Setting the uniaxial stress of GaIn3Se4 (P3m1) by adjustment of the strain along [1-100] under uniaxial stress

The question is at which strain along [1-100] under uniaxial stress the uniaxial stress of GaIn3Se4 (P3m1) reaches 0.7 GPa, to within 0.1 GPa. Calculations with UPET at the PET-OMat-S+D3(BJ) level are used to answer it. Calculations are, however, available only at -2.4, -1.2, +1.2 and +2.4 %, so the answer must be drawn from these settings alone.

Starting at +2.4 %, one obtains 1.3 GPa. Because more stretching needs more tensile stress, a value that is too high indicates which side of the range to explore. The next run, at +1.2 %, yields 0.7 GPa. As this is within the tolerance of the target, the search is complete, having required two runs in all.